Which of 12 crystals of space group P4/mmm has an effective electron mass of 0.169 mₑ, within 0.009 mₑ? To answer this, candidates are calculated one after another using PBE in the unnamed plane-wave code. The candidates and their minimum direct gap, as obtained in earlier calculations, are tabulated below.

| candidate | minimum direct gap (eV) |
|---|---|
| CaHfAl2O6 | 2.9 |
| CsCa2Nb3O10 | 2.1 |
| NaMg2Ta3O10 | 2.2 |
| NaCa2Ta3O10 | 2.6 |
| NaSr2Ta3O10 | 2.5 |
| Cd2AgCCl | 0.7 |
| LaTi2AuO6 | 1.7 |
| LaZr2CuO6 | 1.2 |
| MgHfAl2O6 | 2.9 |
| BaHf2PbO6 | 3.7 |
| HfAl2PbO6 | 3.0 |
| LaHf2CuO6 | 1.2 |

For crystals of space group P4/mmm, previous results indicate that the effective electron mass is mostly larger where the minimum direct gap is larger, and the search makes use of this.

The first candidate is HfAl2PbO6, whose effective electron mass comes out at 0.498 mₑ. With the value above the target, a candidate with a smaller minimum direct gap is needed, and Cd2AgCCl (0.7 eV) gives 0.173 mₑ. With this the search is complete after two runs: this is the crystal required.